**The biaxial strain in the (100) plane at which AlIn2N3 (Cmc2_1) reaches a desired minimum direct gap**

At which biaxial strain in the (100) plane does the minimum direct gap of AlIn2N3 (Cmc2_1) reach 1.130 eV, within 0.004 eV? Calculations with revPBE+D3(BJ) in SIESTA 5.4.2 answer this. Each candidate setting must come from this list: -2.4, -1.6, -0.8 and 0 %.

We start at -1.6 % and obtain 1.155 eV.

We are above the target but cannot yet tell which way to move, so the next run uses -2.4 % and returns 1.179 eV.

Fitting a straight line to the last two runs, we expect the target at about -0.77 %. The run at -0.8 %, the nearest setting, returns 1.128 eV.

This result lies close enough to the target of 1.130 eV, and the search ends after three runs.